The target is a volume per atom of 18.831 Å³ for MnAu2Sn (Heusler), within 0.005 Å³. The setting to vary is strain along [111] under uniaxial stress. Each run uses MACE-MPA-0 in MACE 0.3.16. The settings at which a calculation may be performed are restricted to -1.5, -0.75, 0, +0.75 and +1.5 %.

Start at +1.5 %. The result is 18.933 Å³. So far the result was too high. It is known that stretching a crystal usually gives it more volume. That pointed to +0.75 % as the next setting. The run gave 18.906 Å³.

A linear estimate puts the target near −1.33 %. The nearest setting available is −1.5 %. There the result is 18.834 Å³. The value is close enough to the target. No further runs are needed.

The next table gathers the runs. Each row is one run, in the order it was made.

```
strain (%)  volume per atom (Å³)
1.5                       18.933
0.75                      18.906
−1.5                      18.834
```